### A crystal with the target density of states near the Fermi level among crystals that contain lanthanum

I looked for a crystal among 10 crystals that contain lanthanum whose density of states near the Fermi level is 0.94 states/eV per atom, allowing 0.04 states/eV per atom either way, using vdW-DF-C09 in SIESTA 5.4.2 on one candidate at a time.

From earlier calculations I already have the volume per atom for every candidate, listed below.

```
candidate  structure  volume per atom (Å³)
LiLa       CsCl type                 27.65
LaTi2SbO6         Cm                 12.16
LaZn       CsCl type                 24.88
LaMgAg2      Heusler                 22.72
LaIr5         P6/mmm                 17.52
LaScTi2O6         Cm                 11.92
LaGa2           Imma                 22.38
LaCo2P2       I4/mmm                 15.55
LaAl2Ge2       P-3m1                 22.39
KLaNb2O6       I-42m                 12.89
```

For crystals that contain lanthanum, earlier results suggest that the density of states near the Fermi level is mostly higher when the volume per atom is larger. I pick the next candidate with this in mind.

I start with LaGa2, which gives 0.61 states/eV per atom. That is too low, so I take a crystal with a larger volume per atom: LiLa, with 27.65 Å³. It gives 1.52 states/eV per atom. The last two results define a straight line that reaches the target at a volume per atom of about 24.29 Å³. Of the candidates not yet calculated, LaZn (24.88 Å³) is closest, and its result is 0.95 states/eV per atom. This is the crystal I was looking for.